For SiO2 (P4_12_12), the share of Si replaced by Ge giving a band gap of 5.53 eV within 0.10 eV is located by calculations with PBEsol in Quantum ESPRESSO. Calculations are available only at the following settings: 0, 25, 50, 75 and 100 %.

Run 1 is made at 100 % and gives 3.19 eV. The first run used the extreme setting at one end of the available range, and its value was already too low. Only settings on one side of it could therefore raise the value, and the next run used 75 %, which gave 3.55 eV. The last change moved toward the target but fell short, so the next run is at 50 %, further in the same direction. It gives 4.15 eV. The result approached the target without reaching it. The next run, at 25 %, continues in that direction and gives 4.59 eV. Moving further in the same direction, the next run at 0 % gives 5.50 eV, since the last step was not sufficient. The result agrees with the target of 5.53 eV within the tolerance, so no further runs were made.